Pressure and the lattice parameter a of NbN (WC type)

The task is to locate the pressure for which the lattice parameter a of NbN (WC type) equals 2.951 Å, with a tolerance of 0.001 Å. All runs use r2SCAN in the unnamed plane-wave code. Calculations are available only at 0, 1.5, 3 and 4.5 GPa, so the question can be answered only for these settings.

The search begins at 0 GPa, where the result is 2.953 Å.

As the result is too high and pressure usually shortens the lattice parameters, the search moves to 1.5 GPa. That run gives 2.948 Å.

The target 2.951 Å falls between the results for 0 GPa and 1.5 GPa, which are adjacent settings. Both miss the tolerance. Closest: 0 GPa, at 2.953 Å. A straight line between the two results crosses the target near 0.6 GPa.